The aim is to find, among 15 crystals with the fluorite structure, one whose volume per atom equals 12.04 Å³ within 0.70 Å³. Candidates are calculated one at a time with PBE, using VASP 6.6.1. The table below gives the known mean atomic mass for every candidate.

```
candidate	mean atomic mass (u)
SnP2	60.22
AsTe2	110.04
PtSb2	146.20
TaIn2	136.86
SnAs2	89.52
SbH2	41.26
GeSe2	76.86
YbSe2	110.33
FeCo2	57.90
ZnPt2	151.85
MoBi2	171.30
CsCu2	86.67
HfB2	66.70
WSe2	113.93
LiO2	12.98
```

For crystals with the fluorite structure, earlier results indicate that the volume per atom is mostly larger where the mean atomic mass is higher. This trend guides the search.

LiO2 is calculated first and gives a volume per atom of 8.27 Å³.

To raise the result, we select SbH2, with a higher mean atomic mass of 41.26 u. Its value is 12.21 Å³.

The search is thus complete after two runs, with this crystal as the result.